At which share of Ge replaced by Si does the lattice parameter a of ZnGeAs2 (Ama2) reach 7.9947 Å, within 0.0050 Å? This section answers the question with PBEsol calculations in GPAW 26.7.0. Calculations are available at 0, 25, 50, 75 and 100 % and at no other settings.

At 100 %, the first run gives a value of 7.9157 Å. The first run was made at an extreme setting, and the result was below the target. This leaves settings on one side only. We therefore try 75 % next and obtain 7.9404 Å. If we draw a straight line through the last two results, it meets the target at roughly 20 %. We use the closest setting, 25 %, and obtain 7.9960 Å. Since this is close enough to 7.9947 Å, the search is complete.

For reference, the following table collects every run from this section in the order they were made.

```
share replaced (%)	a (Å)
100	7.9157
75	7.9404
25	7.9960
```